# Search over biaxial strain in the (010) plane for the density of GaAlN2 (Pm)

Calculations with PET-MAD-S 1.6 in UPET were used to find the biaxial strain in the (010) plane at which the density of GaAlN2 (Pm) came to 4.879 g/cm³, to within 0.020 g/cm³. Runs were available for -2.4, -1.2, 0, +1.2 and +2.4 %, and only for these.

The search began at 0 %, which gave 4.752 g/cm³. The value so far was too low. Because stretching a crystal usually lowers its density, the next run used -2.4 %, which gave 4.907 g/cm³.

With the target between the values at -2.4 % and 0 %, the setting -1.2 % was chosen from between them. It gave 4.830 g/cm³. Between the neighbouring settings -2.4 % and -1.2 %, the results bracketed the target of 4.879 g/cm³, yet neither lay within the tolerance. The nearer of the two was -2.4 %, at 4.907 g/cm³. Interpolating in a straight line gave about -2.0 % for the target.